The strain along [111] under uniaxial stress is sought at which BeS (zinc blende) has a lattice thermal conductivity at 300 K of 165.71 W/(m K) (tolerance 2.00 W/(m K)). Runs are done with PBEsol in VASP 6.6.1. The available settings are limited to 0, +0.8, +1.6 and +2.4 %, and no runs are possible in between.

The first run, at +0.8 %, gives 176.60 W/(m K). Too high. With one point the trend is unknown, so 0 % is tried next, giving 184.31 W/(m K). A straight line through the two latest points meets the target near +1.93 %, so +1.6 % is chosen. Result: 164.97 W/(m K). The search ends here, since the result is close enough to the target. Total: three runs.